The question here is which share of Te replaced by Se sets the volume per atom of Bi4AsTe4Br (C2/m) to 30.72 Å³, within 0.20 Å³, and we answer it with PET-OMat-S+D3(BJ) calculations in UPET 0.3.1. Calculations are possible at 0, 25, 50, 75 and 100 % and at no intermediate or further settings.

The search begins at 100 %, where the result is 28.69 Å³.

A first result below the target at the outermost setting leaves only one direction open. The search therefore turns to 75 % and finds 29.81 Å³.

Drawing a straight line through the last two results, we expect the target at about 55 %. The nearest setting, 50 %, yields 30.60 Å³.

The value falls within the tolerance, and the search concludes here.